The aim is to find the share of Bi replaced by Sc at which the lattice parameter a of Bi2SO2 (I4/mmm) reaches 3.88 Å, within 0.02 Å. This is determined by calculations with MACE-MPA-0 in MACE. The admissible settings for a run are limited to 0, 25, 50, 75 and 100 %.

A first calculation at 50 % gives a value of 3.73 Å. The value lies below the target. To establish the direction, a second run is made at 0 %, with the result 3.87 Å. This meets the target: at 0 % the value is 3.87 Å, after two runs.